The task is to find, among 10 crystals of space group C2, a crystal with a minimum direct gap of 1.29 eV, to within 0.10 eV, calculating one candidate at a time with PBEsol in GPAW. The geometries used here come from an earlier relaxation with PBE. We already know the mean atomic mass of all the candidates:

| candidate | mean atomic mass (u) |
|---|---|
| CdHg2Te3 | 149.40 |
| NaYC2O6 | 23.19 |
| LiScAs2O7 | 28.52 |
| HgCdSe2 | 117.74 |
| AlGaN2O8 | 21.06 |
| ScAlN2 | 24.99 |
| LiGaAs2O7 | 30.77 |
| YInSi2O7 | 33.81 |
| Si2SnCO8 | 26.24 |
| Ga6AsP5 | 54.01 |

Among earlier results for crystals of space group C2, those with a higher mean atomic mass mostly have a smaller minimum direct gap, so that is what guides the choice here.

Our first pick is ScAlN2. It comes out at 1.85 eV. The value lies above the target. A crystal with a higher mean atomic mass should help, so Ga6AsP5 (54.01 u) is next, giving 1.31 eV. That matches the target of 1.29 eV, so this is the crystal the search was after.